Search over pressure for a target lattice parameter c in Al3As2P (Imm2)

Sought here is the pressure at which Al3As2P (Imm2) attains a lattice parameter c of 5.660 Å, within 0.007 Å, as calculated with PBE in GPAW 26.7.0. Calculations can only be run at 0, 1.5, 3 and 6 GPa.

The search begins at 1.5 GPa, which gives 5.618 Å. So far the value is too low. Since pressure usually shortens the lattice parameters, the next setting lies on the side that corrects this, and 0 GPa gives 5.656 Å. Since the result falls within the tolerance of the target, the search ends.